The median optical transition energy across crystals of space group P4/mmm that contain oxygen and the search for a chosen value

Calculations with r2SCAN in VASP 6.6.1 are used to search 8 crystals of space group P4/mmm that contain oxygen for one whose median optical transition energy comes to 6.7 eV, allowing a deviation of 0.1 eV, with one candidate calculated at a time. The table below gives the band gap of the candidates, taken from earlier calculations.

```
candidate  band gap (eV)
Sr2SiGeO6           1.88
HfSnPb2O6           2.97
Sr2ZrSnO6           3.38
SrCaZr2O6           3.88
SrCaTi2O6           2.30
ZrGe2SnO6           1.67
TaAlPb2O6           1.86
Ba2ZrHfO6           3.83
```

Among crystals of space group P4/mmm that contain oxygen, a larger band gap has mostly gone together with a higher median optical transition energy in earlier results, which provides a guide for the search.

The first crystal calculated is SrCaZr2O6, which gives 8.5 eV. The result lies above the target, so the next candidate should have a smaller band gap. This is HfSnPb2O6, whose band gap is 2.97 eV, and it yields 6.7 eV. The search therefore ends with this crystal, which matches the target of 6.7 eV after two runs.